## Selection of a candidate from crystals that contain titanium on the basis of Young's modulus

The aim of this search is to identify, among 16 crystals that contain titanium, one whose Young's modulus equals 191 GPa to within 10 GPa. Each candidate was calculated individually with MACE 0.3.16 at the MACE-MPA-0 level.

The table below gives the volume per atom of each candidate, taken from earlier calculations.

| candidate | structure | volume per atom (Å³) |
|---|---|---|
| Ba2CaTi3O9 | Cmm2 | 13.12 |
| TiSiO4 | P-3m1 | 20.58 |
| TiPdSi | P4/nmm | 15.65 |
| TiTaNbNi9 | P4mm | 12.27 |
| TiTaCo2 | P4/mmm | 13.85 |
| TiCu2AgMo | I4mm | 14.91 |
| ZrTiPb2O6 | Pmm2 | 14.73 |
| Mg4TiSiO8 | F-43m | 10.32 |
| TiCr2WC2 | P4mm | 10.84 |
| TiGe3N4O2 | P1 | 14.71 |
| LaTiAl2O6 | P4/mmm | 10.36 |
| TiTaNb2C4 | P2/m | 11.05 |
| Zr2Ti2Al3Ga | P2/m | 17.63 |
| Ti12Zn2TlSn | P-6m2 | 17.27 |
| ZrTiMo4N6 | P3m1 | 10.40 |
| TiTa3Ru2 | P4/mmm | 16.43 |

For crystals that contain titanium, earlier calculations indicate that the Young's modulus is mostly lower where the volume per atom is larger. This relation informed the order in which candidates were examined.

1. The calculation for TiCu2AgMo, the first candidate, gives 106 GPa.
2. This is too low, so a crystal with a smaller volume per atom was chosen next: Ba2CaTi3O9, with a volume per atom of 13.12 Å³. It gives 117 GPa.
3. The value lies below the target. The next candidate, TiCr2WC2, has a smaller volume per atom of 10.84 Å³ and yields 368 GPa.
4. Joining the last two points by a straight line suggests a volume per atom of roughly 12.45 Å³. We therefore calculated TiTaNbNi9 (12.27 Å³), the closest of those left, obtaining 193 GPa.

This is the crystal sought, identified after four runs.